Locating the pressure at which BP (wurtzite) reached the desired band gap

For BP (wurtzite), the aim was to find the pressure at which the band gap came to 0.75 eV, to within 0.01 eV. This was done by calculations with LDA, using GPAW 26.7.0. Calculations could be performed at 0, 1.5, 3 and 6 GPa, and at these settings alone.

A first run was made at 0 GPa. It gave 0.79 eV. The first run used the extreme setting at one end of the available range, and its value was already too high. Only settings on one side of it could therefore bring the value down, and the next run used 1.5 GPa, which gave 0.75 eV. The result was therefore close enough to the target of 0.75 eV, and no further runs were made.